The question is which of the 12 crystals that contain nitrogen reaches a transverse speed of sound of 4.262 km/s within 0.070 km/s. Each candidate gets its own calculation with MACE-MPA-0 in MACE.

The mean atomic mass of each candidate is listed below. These values are already known.

| candidate | structure | mean atomic mass (u) |
|---|---|---|
| ZrTa5N6 | C2/m | 90.0 |
| Ta3VN5 | Cm | 73.8 |
| Ta3Nb3C5N | Pm | 74.6 |
| Zr2Hf2CN3 | P-3m1 | 74.2 |
| Zr2VN3 | Immm | 45.9 |
| Ti2CrN3 | C2/c | 31.6 |
| MgTiN2 | I-42d | 25.0 |
| AlGa3In4N8 | P-4 | 50.5 |
| VCoN2 | R-3m | 34.5 |
| HfTi2N3 | P2/m | 52.7 |
| ZrWN | P3m1 | 96.4 |
| GaIn4N5 | R-3m | 59.9 |

Earlier results for crystals that contain nitrogen show that a higher mean atomic mass mostly goes with a lower transverse speed of sound. This guides the choice among the candidates.

The first candidate is Ta3Nb3C5N. Its transverse speed of sound comes out at 2.746 km/s.

That is too low. The next candidate has a lower mean atomic mass. It is VCoN2, at 34.5 u, and it gives 2.399 km/s.

This is a step away from the target, contrary to the rule of thumb. The mean atomic mass of VCoN2 did not predict it well. The search continues. Since the result is too low, the search turns to MgTiN2, whose mean atomic mass is lower at 25.0 u. Its result is 4.225 km/s.

This crystal matches the target. The search ends after three runs.